The aim is to find, among 14 crystals that contain sulfur, one with a volume per atom of 20.07 Å³ within 0.80 Å³. Candidates are calculated one after the other with CHGNet 0.3.0 in the chgnet package.

The mean atomic mass of each candidate is already known and is listed below.

```
candidate            mean atomic mass (u)
NiS (NiAs type)                     45.38
GeSnTeS (R3m)                       87.75
CdHgTeS (P3m1)                     118.16
Sn8SeS7 (P2/m)                      78.32
Ti4FeS8 (C2/m)                      38.75
Rb2S (antifluorite)                 67.67
Ti3NiCu2S8 (R-3m)                   41.85
HfSnS4 (Cmmm)                       70.91
LiBiS2 (P4/mmm)                     70.01
LaSO (Cmce)                         62.32
Na5NiSO2 (P4/mmm)                   26.41
SnS (zinc blende)                   75.38
Zn2Hg2Te2SeS (P3m1)                112.27
VS (Pnma)                           41.50
```

Among crystals that contain sulfur, a higher mean atomic mass has mostly gone with a larger volume per atom in earlier results, and the search uses this as a guide.

Starting with LiBiS2, the result is 22.15 Å³. This is too high, so a crystal with a lower mean atomic mass is next: LaSO, with a mean atomic mass of 62.32 u. It gives 19.55 Å³. This crystal satisfies the tolerance and is the one looked for, and the search concludes after two runs.